Among 16 crystals of space group C2/m, we look for one whose formation energy comes to -1.979 eV/atom, allowing 0.100 eV/atom. The formation energy is obtained with SevenNet-l3i5 in SevenNet, candidate by candidate. Each candidate has a mean nearest-neighbour distance known from earlier calculations. These values appear in the following table.

| candidate | mean nearest-neighbour distance (Å) |
|---|---|
| Mg3HgF8 | 2.04 |
| Ge8Te3Se2S3 | 2.69 |
| LuGaO3 | 2.00 |
| Li3La2YO6 | 1.96 |
| CdSiO3 | 1.82 |
| Sc2AlGaInN5 | 2.17 |
| Nb2As3 | 2.60 |
| Sr2CuAuO4 | 2.11 |
| Y2Si2O7 | 1.76 |
| MgZn2SnO4 | 2.14 |
| La2AlCu3O6 | 1.94 |
| Fe3Co2Pd5 | 2.60 |
| TiW6 | 2.71 |
| Li2O3 | 1.62 |
| Fe2WB3 | 1.98 |
| Zr2N2O | 2.16 |

Earlier results for crystals of space group C2/m show that those with a larger mean nearest-neighbour distance mostly have a higher formation energy. This trend guides the choice of candidates. The search starts with Fe3Co2Pd5. Its formation energy is -0.057 eV/atom. Above the target as it is, this result calls for a crystal with a smaller mean nearest-neighbour distance. The choice falls on LuGaO3, with 2.00 Å, which gives -2.655 eV/atom. According to a straight line through the two most recent results, the target corresponds to a mean nearest-neighbour distance of about 2.16 Å. Of the crystals not yet calculated, Zr2N2O, with 2.16 Å, lies nearest, and it gives -2.024 eV/atom. Since this falls within the tolerance, the search is complete and this crystal is the answer.